**Film height of TaS2 (single layer) as a function of biaxial strain in its plane**

Calculations with PBE in SIESTA are carried out at several settings of biaxial strain in its plane in order to determine where the film height of TaS2 (single layer) reaches 2.94 Å, within 0.01 Å. The set of admissible settings is restricted to 0, +1, +2 and +4 %.

Starting at 0 %, the value obtained is 3.06 Å.

With the first run placed at the limit of the range and its value above the target, the choice of direction is fixed. The workflow proceeds to +1 %, for which the result is 3.03 Å.

A linear estimate based on the last two results places the target near +4.0 %. The run is made at the closest available setting, +4 %, and yields 2.94 Å.

The deviation from 2.94 Å is within the tolerance. The search is therefore complete after three runs.